### Finding the pressure at which ScN (rock salt) reaches a wanted bulk modulus

At which pressure does the bulk modulus of ScN (rock salt) reach 204 GPa, within 1 GPa? We answer this with PET-OMAD-S calculations in UPET. Runs can be performed at 0, 1.5, 3 and 6 GPa, but not at any intermediate setting.

The first calculation, at 0 GPa, yields 194 GPa. A value that is too low at an end setting leaves only one direction open. Moving that way, we try 1.5 GPa next and find 198 GPa. The last two runs suggest, on a straight line, a setting of about 3.8 GPa. We use 3 GPa and get 204 GPa. This meets the target: at 3 GPa, the result is 204 GPa, after three runs.